**TaNbP2 (Imm2): mean nearest-neighbour distance against shear strain between [010] and [100]**

We search for the shear strain between [010] and [100] that brings the mean nearest-neighbour distance of TaNbP2 (Imm2) to 2.497 Å. The tolerance is 0.002 Å. All runs use WC in SIESTA 5.4.2. We can run at 0, +1.5, +3 and +4.5 %. No other settings are possible.

We start at 0 %. The result is 2.521 Å. The first run sat at the edge of the available settings. Its value came out too high. All remaining candidates lie on one side, and +3 % is next. It yields 2.496 Å. This result meets the target. The search stops after two runs. An interpolation between the runs puts exactly 2.497 Å at roughly +2.88 %.